**Biaxial strain in the (010) plane and the mean nearest-neighbour distance of GaCu4Ag2Sn (Amm2): locating a target value**

We want the mean nearest-neighbour distance of GaCu4Ag2Sn (Amm2) to be 2.6008 Å, within 0.0007 Å. The question is which biaxial strain in the (010) plane gives this. Calculations with r2SCAN in the unnamed code answer it. Calculations are available only at -2, -1, 0, +1 and +2 %.

At 0 %, the first calculation gives 2.5991 Å.

We have a value that is too low. It is known that stretching a crystal usually moves its atoms apart. This points to +1 % as the next setting. That run gives 2.6009 Å. That is within the tolerance, and no further run is needed.